This section determines the biaxial strain in the (001) plane that brings the minimum direct gap of GeO2 (rutile) to 1.653 eV, to within 0.010 eV, using PBEsol as implemented in Quantum ESPRESSO. Calculations are available only at the settings -1.6, -0.8, 0, +0.8 and +1.6 %.

The search begins at 0 %, where the result is 1.574 eV.

The first result falls short of the target. To learn which way the value changes, a second run is made at +1.6 %, and it yields 1.449 eV.

A straight line through the last two runs reaches the target at about −1.01 %. The nearest available setting is −0.8 %, which gives 1.651 eV.

This is close enough to the target of 1.653 eV, and the search stops.

For reference, the runs described above are given below in the order in which they were made.

| strain (%) | minimum direct gap (eV) |
|---|---|
| 0 | 1.574 |
| 1.6 | 1.449 |
| −0.8 | 1.651 |